## Determination of the biaxial strain in the (110) plane at which Sr2NbFeO6 (P4/mmm) attains a specified mean nearest-neighbour distance

The aim is to find the biaxial strain in the (110) plane at which Sr2NbFeO6 (P4/mmm) has a mean nearest-neighbour distance of 2.111 Å, to within 0.001 Å. Calculations were performed with PBEsol using Quantum ESPRESSO 7.5. Results exist for the settings 0, +1.5, +3 and +4.5 % only. Intermediate settings were not computed.

A first calculation at +4.5 % gives 2.121 Å. As stretching a crystal usually moves its atoms apart, and the value obtained so far was too high, the search continued with +1.5 %. The result was 2.102 Å. From the last two points, a linear estimate puts the target at roughly +2.9 %. The nearest setting is +3 %, where the result is 2.111 Å. The search therefore ends, having required three runs in total.